The task is to find, among 16 crystals of three elements, one whose density is 5.0 g/cm³ to within 0.3 g/cm³. Each candidate is calculated in turn with PBEsol in VASP 6.6.1. The table below lists the mean atomic mass of each candidate, which is already known.

| candidate | mean atomic mass (u) |
|---|---|
| CaLiIn2 (F-43m) | 69 |
| K4HI3 (P4/mmm) | 67 |
| TaRu6W (P4/mmm) | 121 |
| Co2NiCu2 (R3m) | 61 |
| CsK3Se6 (Cm) | 72 |
| ZrTiO4 (P2_12_12) | 34 |
| MnZnTe2 (P-3m1) | 94 |
| CuBiTe2 (P3m1) | 132 |
| Ba3LiN (P6_3/mmc) | 87 |
| In3TlSb4 (P3m1) | 129 |
| PdPt3Si4 (P2_1/m) | 100 |
| YScAs2 (P4/mmm) | 71 |
| Sn2SeS (Pmm2) | 87 |
| Ca3NCl3 (Pm-3m) | 34 |
| Mg3B2O6 (Pnnm) | 17 |
| NaMg4Sc (F-43m) | 28 |

The search is guided by a trend seen in earlier results for crystals of three elements, where a higher mean atomic mass mostly goes with a higher density. Our first calculation is for CuBiTe2, with a result of 6.9 g/cm³. Since we are above the target, we move to a lower mean atomic mass. The candidate is TaRu6W (121 u), and it gives 14.3 g/cm³. The result for TaRu6W moved away from the target, against the rule of thumb. So mean atomic mass is not all that counts, and we carry on with the search. Since we are above the target, we move to a lower mean atomic mass. The candidate is NaMg4Sc (28 u), and it gives 1.9 g/cm³. Drawing a straight line through the two latest results, we expect the target at a mean atomic mass of about 51 u. We take Co2NiCu2, at 61 u, and obtain 9.4 g/cm³. The result is above the target, so the next candidate should have a lower mean atomic mass. We take ZrTiO4, whose mean atomic mass is 34 u, and get 5.0 g/cm³. This crystal is the one we were looking for, since its result lies within the tolerance of the target.